The strain along [11-20] under uniaxial stress needed for a given minimum direct gap of WMoS4 (P-6m2)

This section finds the strain along [11-20] under uniaxial stress at which the minimum direct gap of WMoS4 (P-6m2) comes to 1.665 eV, within 0.009 eV, using calculations with r2SCAN in Quantum ESPRESSO 7.5. Structural relaxation was done beforehand with PBE+D3(BJ), a different method from that of the calculations themselves. Calculations are available only at -2, -1, 0, +1 and +2 %.

The search begins at 0 %, which gives 1.705 eV. As the value exceeds the target and the direction is not yet known, the next run is at +1 %. It gives 1.659 eV. That is close enough to the target of 1.665 eV, and the search stops here. By interpolation between the runs, the setting for exactly 1.665 eV is about +0.87 %.